# Finding a crystal with a given elastic constant C33 among crystals that contain oxygen

Target elastic constant C33 300 GPa, tolerance 20 GPa, among 13 crystals that contain oxygen. Calculations one candidate at a time, PBEsol in VASP. Known formation energy per candidate, taken from previous calculations:

| candidate | formation energy (eV/atom) |
|---|---|
| NaTiSnBiO6 (R3) | −2.070 |
| MgCuO2 (P-4m2) | −1.555 |
| AlNO4 (I-4) | −1.153 |
| CsKNb2O6 (P4/mmm) | −2.516 |
| ScTaSi2O8 (I-4m2) | −3.063 |
| Na2TeO3 (P-3) | −1.510 |
| KSrCO3F (P-6m2) | −2.488 |
| Na2TaNbO6 (P4/mmm) | −2.648 |
| MgTiO3 (R-3) | −3.079 |
| CaBiAsO6 (P312) | −1.643 |
| ZnSiO3 (R-3) | −2.280 |
| NaSbO3 (P4/mbm) | −1.629 |
| MgZnSi2O6 (R3) | −2.580 |

The choice of candidate relies on earlier results for crystals that contain oxygen, in which a higher formation energy mostly came with a lower elastic constant C33.

For Na2TeO3, calculated first, the result is 59 GPa. Being below the target, this result points to a crystal with a lower formation energy. CsKNb2O6, whose formation energy is −2.516 eV/atom, gives 382 GPa. A linear estimate through the last two points gives a formation energy of about −2.261 eV/atom. Candidate ZnSiO3 (−2.280 eV/atom) is nearest and gives 310 GPa. That matches the target within tolerance. The search ends with this crystal.